Which of the crystals of three elements has the required effective electron mass?

Worked exercise: from a list of 12 crystals of three elements, identify one with an effective electron mass of 0.36 mₑ, give or take 0.06 mₑ. The calculations use r2SCAN+D3(BJ)-ATM in the unnamed code and are done one by one. It should be borne in mind that the atomic positions and cell shapes come from a prior relaxation with r2SCAN.

Earlier calculations have provided the band gap for every candidate. These are collected in the following table.

```
candidate  structure  band gap (eV)
AlGa4As5         R3m          1.128
Zr3HfO8         C222          4.578
HfSn3O8         C222          3.168
ZrTi3O8           Pm          3.375
Zr4HfO10        R-3m          3.905
Zn5Cd2Se7        R3m          1.321
Ta5NbO15          P1          3.368
Mg4Se3S5          P1          0.763
Ca4Cl5F3          Pm          5.455
Ca4GeN4       P2_1/c          1.840
Sr3Ta2O8        R-3m          4.879
LuYO3           C2/m          4.730
```

In earlier results for crystals of three elements, those with a larger band gap have mostly had a larger effective electron mass, so we choose candidates with this in mind.

1. Starting with Zn5Cd2Se7, the calculation gives 0.12 mₑ.
2. Since the value is too low, we choose Ca4GeN4, with a larger band gap of 1.840 eV, and obtain 0.38 mₑ.

This is the crystal that meets the target of 0.36 mₑ, and we stop after two runs.